### Looking among crystals of space group P3m1 for one with a given minimum direct gap

The aim is to find, among 14 crystals of space group P3m1, a crystal whose minimum direct gap is 0.55 eV to within 0.09 eV. Each candidate is calculated in turn with WC using GPAW 26.7.0. The crystal structures were relaxed beforehand with r2SCAN.

The mean atomic mass, known beforehand for all candidates, is given in the table below.

| candidate | mean atomic mass (u) |
|---|---|
| CdPbTeSe | 132 |
| ZnHgSeS | 94 |
| AlSiP | 29 |
| AlGa2As2P | 58 |
| MgZnSeS | 50 |
| Zn2HgS3 | 71 |
| Ga5InN6 | 46 |
| ZnCdTe2 | 108 |
| Ga3InN4 | 48 |
| AlB2SbP2 | 39 |
| InB2PN2 | 33 |
| AlBN2 | 16 |
| B3AsP2 | 28 |
| GaInP2 | 62 |

Among crystals of space group P3m1, earlier results indicate that a higher mean atomic mass usually goes with a smaller minimum direct gap. That trend is used to guide the search.

For the first candidate, Zn2HgS3, the calculated minimum direct gap is 0.34 eV.

Being too low, this calls for a candidate with a mean atomic mass that is lower. GaInP2, at 62 u, gives 0.56 eV.

That matches the target of 0.55 eV, and the search ends after two runs.